Screening crystals that contain tin by maximum zone-centre phonon frequency without LO shift

The task: find one of 13 crystals that contain tin whose maximum zone-centre phonon frequency without LO shift is 182 cm⁻¹, within 20 cm⁻¹. We calculate candidates one by one with PET-MAD-S 1.6 in UPET. Here is the volume per atom of each candidate, as known from earlier calculations.

```
candidate          volume per atom (Å³)
Ti5SnN6 (C2/m)                     10.1
Sn2SbI (P4/mmm)                    33.0
SrSn2 (P4_332)                     34.6
SnPbTe2 (P4/mmm)                   33.9
Sn3Pb4Se2S5 (R3m)                  26.7
CuPd2Sn (P2_1/m)                   15.5
Si5GeSnC5 (Pm)                     12.7
Si3Ge4Sn3 (Cm)                     25.5
Si7Sn (R3)                         19.8
NaSnIBr2 (P4/mmm)                  41.0
Ge3SnPb4 (R3m)                     33.7
AuSn (NiAs type)                   23.0
SnSO (P2_13)                       15.7
```

We draw on earlier results for crystals that contain tin. In these, a larger volume per atom mostly means a lower maximum zone-centre phonon frequency without LO shift. That steers the choice. Si3Ge4Sn3 goes first. It gives 376 cm⁻¹. We need a lower value, so we move to a larger volume per atom. Ge3SnPb4 has 33.7 Å³ and gives 206 cm⁻¹. The last two results give a linear estimate: a volume per atom of about 34.9 Å³. We take SrSn2, at 34.6 Å³, as the nearest remaining candidate. It gives 180 cm⁻¹. This crystal fits the target of 182 cm⁻¹. We end the search here.